Search among crystals that contain lead for a given minimum direct gap

Which of 11 crystals that contain lead has a minimum direct gap of 3.8 eV within 0.1 eV? Minimum direct gap is calculated one candidate at a time with HSE06@PBE in GPAW. Geometries come from a relaxation with r2SCAN. Candidates and their known mean atomic mass:

| candidate | structure | mean atomic mass (u) |
|---|---|---|
| NbPb2SbO6 | Pmm2 | 72.51 |
| WPb2TeO8 | I-4 | 71.15 |
| HfAl2PbO6 | R32 | 53.56 |
| CdPbSeS | P3m1 | 107.66 |
| Hg2Pb6Se5S3 | Pm | 133.46 |
| PbBrCl | Cmmm | 107.52 |
| TlPbI3 | Cmcm | 158.46 |
| HgPbSe2 | P3m1 | 141.43 |
| CaSn2PbO6 | I-42m | 58.07 |
| Si4PbC5 | Cm | 37.96 |
| Pb3Se2S | P-3m1 | 135.27 |

Among crystals that contain lead, those with a higher mean atomic mass have mostly had a smaller minimum direct gap in earlier results, which guides the search.

Candidate 1 is PbBrCl, with a minimum direct gap of 3.6 eV.

Since the target is undershot, the next candidate is NbPb2SbO6, whose mean atomic mass is lower at 72.51 u, and it returns 2.1 eV.

Against the rule of thumb, the result for NbPb2SbO6 moved away from the target. Mean atomic mass alone does not decide it. Search continues. Since the result falls short, the next pick has a lower mean atomic mass: HfAl2PbO6 at 53.56 u, yielding 4.6 eV.

The last two results, joined linearly, point to a mean atomic mass of about 59.62 u. Of those left, CaSn2PbO6 is closest (58.07 u). Result 3.7 eV.

This crystal is the one looked for, and the search ends here.